For SiGe (zinc blende), where does the lattice parameter a hit 5.2162 Å, to within 0.0600 Å, as we vary the share of Ge replaced by C? We find out with PET-OMAD-S in UPET. Now, runs can be done at 0, 25, 75 and 100 %, but not at any other setting.

We start at 100 %, which gives 4.3578 Å.

An extreme setting was tried first, and its value is too low. The search therefore moves to the remaining side, starting with 25 %, which yields 5.2323 Å. So we have hit the target of 5.2162 Å within the tolerance, and it took two runs in total.